The aim of this search is to find which of 10 crystals that contain selenium has a formation energy of -0.143 eV/atom, within 0.020 eV/atom. The formation energy is calculated with MS2 in VASP for one candidate at a time. The table below lists the candidates together with their mean atomic mass, which is already known.

| candidate | structure | mean atomic mass (u) |
|---|---|---|
| Al2Ag2Se3S | C2 | 67 |
| Sb2SeO2 | I4/mmm | 71 |
| Mg3HgTe2Se2 | Pmmm | 86 |
| SnSe | rock salt | 99 |
| Cs2PbSe3 | C2/m | 118 |
| MgCdTeSe | Pmm2 | 86 |
| Cd2TeSe | P3m1 | 108 |
| CdSnSe2 | P4/mmm | 97 |
| Hg5Te2Se2S | Imm2 | 145 |
| HgCdSe2 | P-4m2 | 118 |

Among crystals that contain selenium, earlier results show that those with a higher mean atomic mass mostly also have a higher formation energy. This trend guided the choice of candidates.

The first calculation is made for Al2Ag2Se3S and gives -0.676 eV/atom.

Since the result lies below the target, the next candidate should have a higher mean atomic mass. This is Cs2PbSe3, with 118 u, and its calculation gives -0.851 eV/atom.

Against the rule of thumb, Cs2PbSe3 lies further from the target than the previous candidate. Evidently the mean atomic mass is not all that counts, and further candidates are considered. With the result too low, Hg5Te2Se2S is chosen next for its higher mean atomic mass of 145 u. It gives -0.145 eV/atom.

With this result the search is complete: this crystal is the one that was looked for, and it took three runs to find it.